Calculations with SevenNet-0 in SevenNet are run on one candidate at a time to find which of 10 crystals of space group P4/mmm that contain oxygen has a volume per atom of 17.905 Å³, within 0.200 Å³. The known mean atomic masses of the candidates are given in the table that follows.

```
candidate  mean atomic mass (u)
NaInO                        51
TiCrPb2O6                    61
Ba2LiGaO4                    52
BaSrPb2O6                    74
SrPbO2                       82
BaCaZr2O6                    46
Sr2HfSnO6                    57
Sr2NbRuO6                    47
LaTiTeO2                     69
BaCaV2O6                     38
```

Since earlier results for crystals of space group P4/mmm that contain oxygen show that those with a higher mean atomic mass mostly also have a larger volume per atom, the mean atomic mass served as a guide in choosing the next candidate.

The search starts with Sr2NbRuO6, whose volume per atom comes out at 13.234 Å³. Being below the target, this calls for a higher mean atomic mass. The next candidate is therefore BaSrPb2O6, whose mean atomic mass of 74 u leads to 16.161 Å³. Since the value lies below the target, the search moves to a higher mean atomic mass and takes SrPbO2 (82 u), which yields 18.038 Å³. This crystal is the one that was looked for, and the search stopped here.